Among 8 crystals that contain tin, we look for one whose volume per atom equals 19.50 Å³, within 0.50 Å³, calculating one candidate after another with AM05 in SIESTA. We already know the mean atomic mass of each candidate. The values follow.

```
candidate           mean atomic mass (u)
Mg2GeSnO6 (R3)                      33.6
Mg2SiSnO6 (Cm)                      29.1
Cs2GeSnCl6 (Pm)                     67.0
Ca2ZrSnO6 (P4/mmm)                  38.6
SiGeSn2O8 (Cmm2)                    38.8
Si2Ge3Sn (I-4m2)                    65.5
InAgSn2 (C2/m)                     115.0
Mg3ZnSn2O8 (R-3m)                   36.0
```

The choice follows a trend in earlier results for crystals that contain tin: where the mean atomic mass is higher, the volume per atom is mostly larger as well.

We start with SiGeSn2O8, which gives 10.60 Å³. To bring the result up toward the target, we choose a higher mean atomic mass: Cs2GeSnCl6 with 67.0 u, giving 34.11 Å³. To bring the result down toward the target, we choose a lower mean atomic mass: Si2Ge3Sn with 65.5 u, giving 23.91 Å³. After three runs, the search stops without a crystal that meets the target of 19.50 Å³. The trend in the results and the guiding rule point to mean atomic mass between 38.8 u and 65.5 u. No remaining candidate lies in that interval. Si2Ge3Sn comes closest, with 23.91 Å³.